The aim was to find, among 8 films with (001) faces that contain silicon, a crystal whose density of states near the Fermi level is 0.76 states/eV per atom to within 0.01 states/eV per atom. Each candidate was calculated separately using LDA in Quantum ESPRESSO 7.5.

For each candidate, the mean nearest-neighbour distance from earlier calculations is as follows.

| candidate | crystal structure | film | mean nearest-neighbour distance (Å) |
|---|---|---|---|
| PdSi(001) | Pnma | 12.1 Å | 2.40 |
| VSi2(001) | Fddd | 12.5 Å | 2.43 |
| Ti4Si3C(001) | – | 10 Å, C at the surface | 2.29 |
| LaSi(001) | Pnma | 8.9 Å | 2.74 |
| TiSi(001) | Pnma | 9.9 Å | 2.43 |
| Ti4CuSi3(001) | – | 10 Å, Cu at the surface | 2.42 |
| TiSi2(001) | Fddd | 4.2 Å | 2.46 |
| Ti4AlSi3(001) | – | 10 Å, Al at the surface | 2.46 |

Among films with (001) faces that contain silicon, a larger mean nearest-neighbour distance has generally gone together with a higher density of states near the Fermi level in earlier results. The selection here is guided accordingly.

1. For the first candidate, VSi2(001), the density of states near the Fermi level comes out as 0.73 states/eV per atom.
2. The value is too low. Moving to a larger mean nearest-neighbour distance, the next candidate was TiSi2(001), with 2.46 Å, and it gave 0.76 states/eV per atom.

That matches the target of 0.76 states/eV per atom, so this crystal is the one looked for.